### Picking out one of the crystals of space group I4/mmm by its volume per atom

The goal is a volume per atom of 13.8 Å³, with a tolerance of 0.2 Å³, among 11 crystals of space group I4/mmm. We work through them one by one with HSE06 calculations in the unnamed code.

For each candidate the mean atomic mass is already available, as listed below.

| candidate | mean atomic mass (u) |
|---|---|
| AuPt2 | 196 |
| AgPt2 | 166 |
| Cu3Ge | 66 |
| Ag3Au | 130 |
| CuPt2 | 151 |
| HfCo2Si2 | 71 |
| V7Ir | 69 |
| Zr3In | 97 |
| W3Si4 | 95 |
| CoAuSn | 125 |
| Al3GaP2N2 | 30 |

The choice is guided by earlier results for crystals of space group I4/mmm, in which a higher mean atomic mass mostly came with a larger volume per atom. We start with AuPt2, and its volume per atom comes out at 15.9 Å³. Since that's too high, we look for a lower mean atomic mass. For AgPt2 the mean atomic mass is 166 u, and the result is 15.9 Å³. Too high. We go to a lower mean atomic mass and take CoAuSn, whose mean atomic mass is 125 u. That gives 17.0 Å³. The rule of thumb doesn't hold for CoAuSn: the result got further from the target, so other things matter besides the mean atomic mass. Since that's too high, we look for a lower mean atomic mass. For HfCo2Si2 the mean atomic mass is 71 u, and the result is 13.0 Å³. Since that's too low, we look for a higher mean atomic mass. For W3Si4 the mean atomic mass is 95 u, and the result is 13.7 Å³. So this crystal is the match, and the search ends after five runs.